## A screen of crystals of three elements by volume per atom

Which of 9 crystals of three elements has a volume per atom of 18.25 Å³, within 0.50 Å³? The volume per atom was calculated for one candidate at a time with PBE in VASP.

The known mean atomic masses of the candidates are as follows.

| candidate | mean atomic mass (u) |
|---|---|
| Tb3YPb (Cmmm) | 155 |
| BeTe6Br (Fm-3m) | 107 |
| NdTl2P3 (P-62m) | 108 |
| Al2Ga3Sb5 (I-4m2) | 87 |
| LiAgAs (P4/nmm) | 63 |
| NaBI2 (P-3m1) | 72 |
| Si4BN3 (Pmn2_1) | 21 |
| MgZr2N (P-6m2) | 55 |
| InBiSe2 (P4/mmm) | 120 |

The selection is guided by earlier results for crystals of three elements: in these, a higher mean atomic mass mostly goes with a larger volume per atom. For NdTl2P3, the first candidate, the calculated volume per atom is 30.70 Å³. The value lies above the target. MgZr2N, whose mean atomic mass is lower at 55 u, is therefore calculated next and gives 18.04 Å³. This crystal meets the target within the tolerance and is the one sought.